Among 11 films with (110) faces, one with an electron affinity of 4.2 eV, within 0.1 eV, is sought. Candidates are calculated one at a time with SCAN in VASP. The crystal structures were relaxed beforehand with PBE. Earlier calculations give the following values of band gap for the candidates:

| candidate | crystal structure | film | band gap (eV) |
|---|---|---|---|
| AlN(110) | zinc blende | 9.3 Å | 3.01 |
| Sn4PbTe5(110) | I4/mmm | 12.9 Å | 0.58 |
| TiPtSi(110) | half-Heusler | 10.4 Å | 0.19 |
| HgTe(110) | zinc blende | 9.4 Å | 0.58 |
| RbNaICl(110) | P4mm | 6.5 Å | 4.72 |
| KCl(110) | rock salt | 13.5 Å | 5.06 |
| NaBr(110) | rock salt | 8.5 Å | 4.39 |
| In2SbAs(110) | – | 9 Å, As at the surface | 0.64 |
| PbSe(110) | rock salt | 11.0 Å | 0.26 |
| AlCuS2(110) | I-42d | 9.4 Å | 1.72 |
| MgGeP2(110) | I-42d | 8.2 Å | 1.19 |

In earlier results for films with (110) faces, the electron affinity is mostly smaller where the band gap is larger. Candidates are chosen accordingly. The first candidate is AlCuS2(110), with an electron affinity of 4.0 eV. The result is too low, so In2SbAs(110) follows, with a smaller band gap of 0.64 eV. It yields 4.2 eV. With the result inside the tolerance of the target, this crystal is the one sought. The search took two runs.